The aim is to identify which of 12 crystals that contain zirconium has a formation energy of −0.6692 eV/atom, within 0.0400 eV/atom. The formation energy is calculated for one candidate at a time, using PBE+D3(BJ) in GPAW.

Each candidate is listed below together with its mean atomic mass, which is already known.

| candidate | structure | mean atomic mass (u) |
|---|---|---|
| ZrHfTe2Se2 | C2/m | 113.81 |
| ZrTi2SnS8 | Pm | 46.85 |
| ZrHfNb2S8 | P2/m | 59.33 |
| ZrPCl | P3m1 | 52.55 |
| Zr2W2Se3S5 | P3m1 | 78.95 |
| Zr3TiTe4Se4 | P3m1 | 95.65 |
| ZrHf3Te2Se6 | Pm | 112.98 |
| ZrHfS4 | P2_1/m | 66.33 |
| ZrHf3S8 | P-3m1 | 73.60 |
| ZrHfVTe6 | Cm | 120.70 |
| ZrHf2NbTe8 | P-3m1 | 130.16 |
| ZrHfNb2O8 | Pmm2 | 48.63 |

In earlier results for crystals that contain zirconium, those with a higher mean atomic mass have mostly shown a higher formation energy. The search makes use of this relation when selecting candidates.

The first candidate is ZrHfNb2S8, whose formation energy comes out as −1.3873 eV/atom. This is too low, so a crystal with a higher mean atomic mass is chosen next: Zr3TiTe4Se4, with a mean atomic mass of 95.65 u. It gives −1.0701 eV/atom. Since the result falls short of the target, the next candidate should have a higher mean atomic mass. ZrHf3Te2Se6, at 112.98 u, is selected and yields −1.2051 eV/atom. The calculation for ZrHf3Te2Se6 moves the result away from the target. Since this contradicts the rule of thumb, the mean atomic mass cannot be the only relevant factor. The search proceeds with the remaining candidates. As the result is too low, a candidate with a higher mean atomic mass is taken next. For ZrHfVTe6 (120.70 u), the calculation gives −0.6428 eV/atom. With this result the search is complete after four runs. The crystal matches −0.6692 eV/atom within the tolerance.